## Screening films that contain phosphorus for a chosen electron affinity

Which of 9 films that contain phosphorus has an electron affinity of 2.700 eV, within 0.060 eV? The electron affinity is calculated with PBE0@PBE in GPAW, one candidate at a time. The structures were relaxed beforehand with PBEsol. For each candidate, the band gap is known from earlier calculations:

| candidate | crystal structure | film | band gap (eV) |
|---|---|---|---|
| Zn3AsP5(001) | – | 14 Å, As at the surface | 2.750 |
| Al6Sb3AsP2(010) | Cm | 18.6 Å | 1.584 |
| Mg2PCl(11-20) | P-6m2 | 4.5 Å | 3.506 |
| AlGaSbP(11-20) | R3m | 8.2 Å | 2.072 |
| Mg3P2(11-20) | P-3m1 | 12.4 Å | 2.268 |
| GaIn2As2P(010) | Cm | 4.2 Å | 2.966 |
| Al3GaP4(010) | Cm | 5.8 Å | 2.600 |
| Ga2AsP(11-20) | R3m | 5.9 Å | 1.503 |
| Al2In2As3P(010) | Cm | 6.2 Å | 1.616 |

Earlier results for films that contain phosphorus show that those with a larger band gap mostly have lower values of electron affinity. This guides the choice.

The first candidate is Zn3AsP5(001), with an electron affinity of 2.829 eV.

The value is too high, so GaIn2As2P(010) is tried next for its larger band gap of 2.966 eV. It gives 3.003 eV.

Against the rule of thumb, GaIn2As2P(010) moved the result away from the target. The band gap alone does not decide, and the search continues. Since the value exceeds the target, we turn to a crystal with a larger band gap, Mg2PCl(11-20) (3.506 eV). Its result is 2.691 eV.

The search therefore ends here with the crystal sought.